We search 10 crystals that contain titanium for a formation energy of -0.96 eV/atom, allowing a tolerance of 0.10 eV/atom. Each candidate is treated individually with SIESTA 5.4.2 at the PBEsol level. The following table gives the volume per atom of the candidates, taken from previous calculations.

\begin{tabular}{lrr}
\hline
candidate & structure & volume per atom (Å³) \\
\hline
Ti2InN3 & P-3m1 & 10.5 \\
TiSi & CsCl type & 14.8 \\
Ti3Ru4 & I4/mmm & 14.3 \\
TiTaAl2 & P4/mmm & 16.1 \\
TiPdPt2Si3Ge & Pm & 15.5 \\
TiVGe2 & P-6m2 & 15.0 \\
Hf2TiNbO8 & P2 & 13.1 \\
ZrTiNb2Si4 & Pm & 15.6 \\
Ti5CN4 & R-3m & 9.5 \\
NaLaTi2O6 & P4/mmm & 11.6 \\
\hline
\end{tabular}

Earlier results for crystals that contain titanium show that those with a larger volume per atom mostly also have a higher formation energy. This tendency guides the choice of candidates.

The initial candidate, Ti3Ru4, returns a formation energy of -0.26 eV/atom. The value lies above the target. The next candidate, NaLaTi2O6, has a smaller volume per atom of 11.6 Å³ and gives -3.33 eV/atom. A linear estimate from the two most recent results suggests a volume per atom of approximately 13.7 Å³. The nearest remaining candidate is Hf2TiNbO8, with 13.1 Å³, which yields -3.26 eV/atom. The search ends without a crystal meeting the target of -0.96 eV/atom. Given the computed values and the selection rule, a suitable crystal should have a volume per atom in the range 13.1 Å³ to 14.3 Å³, yet no untried candidate lies in that range. The nearest value, -0.26 eV/atom, was obtained for Ti3Ru4.